Searching crystals that contain oxygen for a target band gap

The search covers 10 crystals that contain oxygen and seeks a band gap of 2.04 eV, within 0.20 eV. The band gap of each candidate is calculated separately with HSE06@PBE in GPAW 26.7.0. Before these calculations, all structures were relaxed with PBEsol. The mean atomic mass of each candidate is already known and is listed below.

| candidate | structure | mean atomic mass (u) |
|---|---|---|
| HfSnPb2O6 | P4mm | 80.76 |
| NbAlO4 | C2/c | 30.65 |
| WGeO5 | Pmma | 48.07 |
| In2O3 | Pnma | 55.53 |
| Li2HfO3 | Immm | 40.06 |
| Mg3ZnO4 | Pm | 25.29 |
| MgZn3O4 | Pm | 35.56 |
| TaAlGe2O6 | Fm-3m | 44.92 |
| MgAl2O4 | Imma | 20.32 |
| YNbO4 | P-1 | 40.97 |

Among crystals that contain oxygen, a higher mean atomic mass mostly goes with a smaller value of band gap, according to earlier results. The search makes use of this. Starting with MgZn3O4, the band gap is found to be 3.12 eV. This result is too high, so the next candidate has a higher mean atomic mass: WGeO5, with 48.07 u. It gives 1.98 eV. This is the crystal that was looked for, and the search ends.